Among 11 films with (10-10) faces, one with an ionisation energy of 5.214 eV within 0.070 eV is searched for. Each candidate is calculated in turn with PBE using VASP.

The table below lists the band gap of every candidate, as obtained in earlier calculations.

| candidate | crystal structure | film | band gap (eV) |
|---|---|---|---|
| ZnS(10-10) | wurtzite | 16.7 Å | 2.2 |
| Rb2SnF6(10-10) | P-3m1 | 21.4 Å | 5.1 |
| MgZnSe2(10-10) | P6_3mc | 3.6 Å | 2.4 |
| SnPb2Te2Se(10-10) | P-3m1 | 15.7 Å | 0.5 |
| GaAs(10-10) | wurtzite | 3.5 Å | 1.6 |
| Mg2Zn3SnSe3S3(10-10) | P31m | 18.1 Å | 1.3 |
| Li3Al2GaO6(10-10) | P31m | 9.3 Å | 2.0 |
| Sc2InN3(10-10) | P-3m1 | 11.2 Å | 0.3 |
| Pb4SeS3(10-10) | R-3m | 3.7 Å | 1.0 |
| AlSb(10-10) | wurtzite | 11.4 Å | 1.0 |
| ZnTe(10-10) | wurtzite | 11.3 Å | 1.6 |

The choice is guided by a trend seen in earlier results for films with (10-10) faces: the band gap and the ionisation energy mostly rise together.

An ionisation energy of 4.566 eV is obtained for Pb4SeS3(10-10), the first candidate.

Since the value is too low, Li3Al2GaO6(10-10) is calculated next for its larger band gap of 2.0 eV. The result is 5.892 eV.

Too high. A smaller band gap is chosen next, that of Mg2Zn3SnSe3S3(10-10) (1.3 eV), which yields 4.820 eV.

This is too low, so a crystal with a larger band gap is taken next: GaAs(10-10), with 1.6 eV. It gives 5.273 eV.

This matches 5.214 eV within the tolerance, so the search is concluded with this crystal.